Goal: a minimum direct gap of 0.494 eV for SiSnC3 (R3m), within 0.008 eV, by tuning the pressure. Calculations: LDA in VASP. Runs are possible at 0, 4, 8 and 12 GPa and at no other setting.

Starting at 0 GPa, I get 0.335 eV. My starting point was already at the end of the range, and the result there was too low. That leaves only one direction to go, so the next run was 8 GPa, which gave 0.446 eV.

The linear estimate from the last two runs is about 11.5 GPa. I used 12 GPa, the closest setting, and got 0.499 eV. Close enough to 0.494 eV. Search done.

The table below collects the runs from this entry in the order I ran them.

| pressure (GPa) | minimum direct gap (eV) |
|---|---|
| 0 | 0.335 |
| 8 | 0.446 |
| 12 | 0.499 |